Calculations with PET-OMat-S in UPET 0.3.1 determine at which share of N replaced by C the distance to the site's neighbours of Sc3InN4 (I4/mmm) reaches 2.313 Å, to within 0.002 Å. Calculations are available only at 0, 6.25, 12.5 and 25 %.

Run one, at 6.25 %: 2.286 Å.

One run cannot show the direction for a value below the target. A run at 0 % is added and gives 2.284 Å.

Wrong direction. The run at 25 %, on the other side, gives 2.314 Å.

This matches the target within the tolerance. The search ends here, after three runs.

Exactly 2.313 Å would follow at about 24.33 %, by interpolation between the runs.